Which of 14 crystals of two elements has a band gap of 3.22 eV, within 0.20 eV? To find out, I calculated the band gap of the candidates one at a time with LDA in the unnamed code. The table below lists the mean atomic mass of each candidate, which was known beforehand:

| candidate | structure | mean atomic mass (u) |
|---|---|---|
| TaN | wurtzite | 97.48 |
| PbSb | rock salt | 164.48 |
| LaI3 | Cmcm | 129.90 |
| MgS | wurtzite | 28.18 |
| LiCl | rock salt | 21.20 |
| SiO2 | Pmma | 20.03 |
| HgF2 | fluorite | 79.53 |
| SnBi3 | I4/mmm | 186.41 |
| SiO2 | P6_422 | 20.03 |
| NiSi | P2_13 | 43.39 |
| PbS | Cmcm | 119.63 |
| SiO2 | Im-3m | 20.03 |
| LaN | rock salt | 76.46 |
| Ti2Co | cubic Laves | 51.56 |

Among crystals of two elements, a higher mean atomic mass has mostly gone together with a smaller band gap in earlier results, and this guided the search.

The first candidate was LaN, for which the band gap came out as 0.00 eV.

That is too low, so I took a crystal with a lower mean atomic mass next: SiO2 (Pmma), with a mean atomic mass of 20.03 u. It gave 5.42 eV.

The last two results, taken on a straight line, point to a mean atomic mass of about 42.94 u. With 43.39 u, NiSi comes nearest of the remaining candidates, and its result was 0.00 eV.

On a straight line through the two latest results, the target corresponds to a mean atomic mass of about 29.51 u. Among the remaining crystals, MgS is closest at 28.18 u. It gave 3.35 eV.

The search can stop here, as this crystal matches the target value, 3.22 eV.